Among 9 crystals that contain titanium, I searched for a mean nearest-neighbour distance of 2.55 Å within 0.03 Å, running HSE06 in the unnamed plane-wave code for one candidate at a time.

Candidates with their known mean atomic mass:

```json
[
  {"candidate": "Ti2N", "structure": "CdI2 type", "mean atomic mass (u)": 36.6},
  {"candidate": "Ba2TiTaO6", "structure": "Fm-3m", "mean atomic mass (u)": 59.9},
  {"candidate": "TiMoSi", "structure": "Fmmm", "mean atomic mass (u)": 57.3},
  {"candidate": "Ti3Cu", "structure": "Pm-3n", "mean atomic mass (u)": 51.8},
  {"candidate": "HfTiTe2", "structure": "P-62m", "mean atomic mass (u)": 120.4},
  {"candidate": "Ti3AsO2", "structure": "P-3m1", "mean atomic mass (u)": 41.8},
  {"candidate": "Ti2Pd", "structure": "P4/nmm", "mean atomic mass (u)": 67.4},
  {"candidate": "Ti4CN2", "structure": "I4/mmm", "mean atomic mass (u)": 33.1},
  {"candidate": "HfTi2Te3", "structure": "P-62c", "mean atomic mass (u)": 109.5}
]
```

For crystals that contain titanium, previous results show a trend: higher mean atomic mass, mostly larger mean nearest-neighbour distance. The choice of candidates follows it.

HfTiTe2 first: 2.83 Å. Above target, so the next candidate has a lower mean atomic mass: HfTi2Te3 at 109.5 u. It gives 2.80 Å. Too high. Moving to a lower mean atomic mass, I ran Ti2Pd (mean atomic mass 67.4 u) and got 2.68 Å. Since the value is too high, a lower mean atomic mass is needed. Ti3Cu, with 51.8 u, gives 2.56 Å. This crystal meets the target within the tolerance. Total: four runs.